The target is a band gap of 2.727 eV for AgBr (zinc blende), with a tolerance of 0.010 eV. The setting varied is the share of Br replaced by Cl. Each run uses HSE06+D3(BJ) in VASP 6.6.1. Before these calculations, all structures had been relaxed with r2SCAN. Runs were possible only at the settings 0, 25, 50, 75 and 100 %.

Run one is at 75 %, with a result of 2.634 eV.

The result is below the target. With only one point, the direction is unknown. A run at 100 % gives 2.721 eV. This value meets the target of 2.727 eV within the tolerance. The search is complete.